### A survey of crystals that contain tellurium for a chosen band gap

To find which of 9 crystals that contain tellurium reaches a band gap of 0.486 eV within 0.020 eV, the candidates are calculated one after another with Quantum ESPRESSO at the vdW-DF-cx level. The structures had been optimised beforehand with PBE+D3(BJ), a different method from that of the present calculations. The table below gives the mean atomic mass of each candidate, which is known beforehand.

\begin{tabular}{lrr}
\hline
candidate & structure & mean atomic mass (u) \\
\hline
Bi2Te3 & R-3m & 160 \\
HfGeTe4 & Cmc2\_1 & 127 \\
Mo4Te2Se3S3 & Pm & 81 \\
InTe & R3m & 121 \\
WTeS & R3m & 114 \\
ScAsTeSe2 & R3m & 81 \\
Al3GaTe2SeS & P3m1 & 65 \\
ScBiTeSe2 & R3m & 108 \\
MoTeS & R3m & 85 \\
\hline
\end{tabular}

Earlier results for crystals that contain tellurium point to a common trend: where the mean atomic mass is higher, the band gap is mostly smaller. This relation guided the choice of candidates.

1. Beginning with HfGeTe4, one obtains a band gap of 0.160 eV.
2. Since the target is undershot, the next candidate is Mo4Te2Se3S3, whose mean atomic mass is lower at 81 u, and it returns 0.491 eV.

This crystal is therefore the one that was sought, and the search ended there.